The task is to find, among 11 crystals of three elements, a crystal whose transverse speed of sound is 4.360 km/s to within 0.100 km/s. I run SevenNet-0 calculations in SevenNet for one candidate after another. The following table lists the volume per atom for every candidate, as known from earlier calculations.

```
candidate	volume per atom (Å³)
NiCu2Pt (C2/m)	12.72
Ca3ZnS4 (Pm-3m)	21.93
Hg2SnF6 (P-31m)	17.62
BaCuF3 (cubic perovskite)	15.44
Ir3RuO8 (R-3)	9.95
Al3InO6 (R3)	9.71
Gd2TiN3 (Immm)	13.31
TiSiC2 (R3m)	11.71
Ta2NbC3 (Amm2)	11.71
GaAl3As4 (Pmm2)	23.57
GaIn3As4 (Pmm2)	28.12
```

Within crystals of three elements, the earlier data show that a larger volume per atom usually means a lower transverse speed of sound. This guides which crystal I look at next.

I start with BaCuF3, whose transverse speed of sound comes out as 1.583 km/s.

Since the value is too low, I choose a crystal with a smaller volume per atom, namely Al3InO6 at 9.71 Å³. Its result is 4.397 km/s.

This is the crystal I was looking for, so the search ends here.